At which pressure does the density of YAlInN3 (Imm2) reach 6.68 g/cm³, within 0.02 g/cm³? Calculations with PET-OMAD-S in UPET answer this question. For this search, the permitted settings are 0, 4, 8 and 16 GPa and no others.

With the first setting, 0 GPa, the value is 6.40 g/cm³. Because pressure raises the density, a value that is too low calls for a move toward 8 GPa. The run there gives 6.67 g/cm³. The target of 6.68 g/cm³ is met within the tolerance, and no further runs are needed.